**The pressure at which Sc2SeS2 (I-4m2) reaches a given lattice parameter a**

Let us ask at what pressure the lattice parameter a of Sc2SeS2 (I-4m2) equals 3.7382 Å, allowing a tolerance of 0.0050 Å. The answer comes from calculations with LDA, made in GPAW 26.7.0. Calculations are available only at the following settings: 0, 1.5, 3 and 6 GPa.

The first run, at 0 GPa, gives 3.7717 Å. It helps here to recall that pressure usually shortens the lattice parameters. The value obtained so far is too high, so the next run uses 1.5 GPa, on the side this indicates, and yields 3.7409 Å. This is close enough to the target, and no further run is needed.